A target lattice parameter b of 5.3256 Å for ZrHfW2Mo2 (Imm2), within 0.0040 Å, is approached by varying the pressure, with each run computed using PET-OMAD-S in UPET 0.3.1. The search was confined to the discrete settings 0, 3, 6 and 9 GPa.

The first run, at 0 GPa, gives 5.3529 Å.

The current value was too high. Given that pressure usually shortens the lattice parameters, a run at 3 GPa was carried out, and 5.3279 Å was found.

The target of 5.3256 Å is thus met within the tolerance, and no further runs were required.